The goal is to find the biaxial strain in the (001) plane at which the density of TaNbP2 (Imm2) comes to 8.56 g/cm³, give or take 0.01 g/cm³. The tool for this is SevenNet-l3i5, run in SevenNet. The calculations could be run only at -1.6, -0.8, 0, +0.8 and +1.6 %.

At 0 %, the first calculation yields 8.69 g/cm³.

The result is too high. Basic physics says that stretching a crystal usually lowers its density. This makes +0.8 % the sensible next setting. It returns 8.62 g/cm³.

A straight line through the last two runs reaches the target at about +1.49 %. The nearest available setting is +1.6 %, which gives 8.56 g/cm³.

This result is close enough to the target of 8.56 g/cm³. The search is over after three runs.